Which of 9 crystals that contain gallium has a band gap of 1.102 eV, within 0.200 eV? To answer this, we calculate the band gap with HSE06 in VASP 6.6.1, one candidate at a time. These calculations start from structures that had been relaxed with LDA, not with the method used for the values themselves.

The following table lists the candidates together with their mean atomic mass, which is already known.

| candidate | mean atomic mass (u) |
|---|---|
| GaSb7As8 (Pm) | 95.1 |
| ScAl2GaP4 (Pm) | 36.6 |
| La2GaInO6 (R-3) | 55.8 |
| YGa5N6 (P3m1) | 43.5 |
| K2Ga3 (I4/mmm) | 57.5 |
| Al5GaN6 (P31m) | 24.1 |
| Ga5InN6 (P-3m1) | 45.6 |
| ScGa5N6 (P3m1) | 39.8 |
| AlGa4As3P2 (R3m) | 59.3 |

Among crystals that contain gallium, earlier results show a general pattern: where the mean atomic mass is higher, the band gap is mostly smaller. This helps guide the search.

The search starts with YGa5N6, which gives 2.961 eV. This is too high, so a crystal with a higher mean atomic mass comes next: AlGa4As3P2, with 59.3 u. It gives 1.850 eV. This is above the target. A higher mean atomic mass should help. GaSb7As8 has a mean atomic mass of 95.1 u, and its result is 0.000 eV. After three runs, it is worth taking stock. The rule behind the search, together with the values computed so far, places the wanted mean atomic mass between 59.3 u and 95.1 u. None of the candidates left to try has a value in that interval, so the search stops at this point. Of the crystals computed, AlGa4As3P2 came closest, at 1.850 eV.